Goal: find the share of Al replaced by Sc at which the lattice parameter a of AlN (zinc blende) reaches 4.41 Å, within 0.02 Å. Calculated with PBE in CP2K. The available settings are 0, 25, 50, 75 and 100 %. Nothing in between can be run.

Run 1, at 25 %, gives 4.53 Å.

Too high. Probe at 75 % to find the direction. It gives 4.77 Å.

Wrong way. Tried the other side, at 0 %: 4.40 Å.

This meets the target of 4.41 Å. Done after three runs.